## Finding the biaxial strain in the (0001) plane that gives CoNiRuSi6 (P3m1) the wanted mean nearest-neighbour distance

I want to know at which biaxial strain in the (0001) plane the mean nearest-neighbour distance of CoNiRuSi6 (P3m1) comes to 2.3173 Å, within 0.0010 Å. To find out, I run LDA calculations in VASP. The settings at which I am able to carry out runs are -1.5, -0.75, 0, +0.75 and +1.5 %.

The first run, at 0 %, gives 2.3035 Å.

My result is too low at this point. Since stretching a crystal usually moves its atoms apart, the next setting should be +1.5 %. It gives 2.3172 Å.

With this I have reached 2.3173 Å within the tolerance, after two runs in all.